We sought the crystal among 13 films that contain oxygen whose electron affinity is 5.9 eV, within 0.2 eV. The electron affinity was calculated for one candidate at a time with r2SCAN+rVV10 in VASP. Structural relaxation was carried out earlier with a separate method, PBE.

For each candidate, the band gap has been calculated previously. The values are collected below.

| candidate | crystal structure | film | band gap (eV) |
|---|---|---|---|
| SnSiO4(010) | Cmmm | 13.0 Å | 1.833 |
| TiO2(100) | – | 9 Å, O at the surface | 2.792 |
| SiSnSeO3(100) | – | 9 Å, Se at the surface | 0.552 |
| ZrO2(100) | P4_2/nmc | 9.1 Å | 3.344 |
| ZrTiO4(001) | P2_1 | 10.3 Å | 3.002 |
| MgO(001) | rock salt | 8.5 Å | 4.106 |
| SnO2(001) | rutile | 9.7 Å | 0.911 |
| Al2O3(0001) | R-3c | 13.1 Å | 5.482 |
| MgTi2O5(001) | Cmcm | 5.1 Å | 3.172 |
| GeSnO4(010) | Cmmm | 10.0 Å | 1.196 |
| AlHO2(110) | Pnma | 6.9 Å | 3.725 |
| Ge2N2O(110) | Imm2 | 11.8 Å | 2.062 |
| In2O3(0001) | R-3c | 7.4 Å | 1.997 |

Earlier results for films that contain oxygen show that those with a larger band gap mostly have a smaller electron affinity. This trend guides the choice of candidates.

1. GeSnO4(010) was calculated first and gave an electron affinity of 6.3 eV.
2. To lower the result, the next candidate needed a larger band gap. SnSiO4(010), with 1.833 eV, gave 5.8 eV.

It is therefore the crystal that was looked for. The search required two runs.